For ZrTe2 (CdI2 type), the mean nearest-neighbour distance depends on the number of layers. Using PBE+D3(BJ) in VASP 6.6.1, we search for the number of layers that gives 2.8914 Å, within 0.0004 Å. Consider only 1, 2, 3 and 4 layers, since runs at any other setting are not possible here.

The first run, at 1 layer, gives 2.8979 Å. The first value is too high, and it was obtained at an end of the range. Only one direction is left. Setting 2 layers gives 2.8914 Å. This lies within the tolerance, and the search ends.